At which biaxial strain in the (001) plane does the mean nearest-neighbour distance of CoNiB (Ima2) come to 2.111 Å? We accept results within 0.001 Å. The calculations use PBE in VASP 6.6.1. The runs are limited to -1.5, -1, -0.5 and 0 %.

We begin with a run at -1 %. It gives 2.106 Å. The value so far is too low. We know that stretching a crystal usually moves its atoms apart. So the next run used -0.5 %. It gave 2.111 Å. So the target of 2.111 Å is met within the tolerance. It took two runs.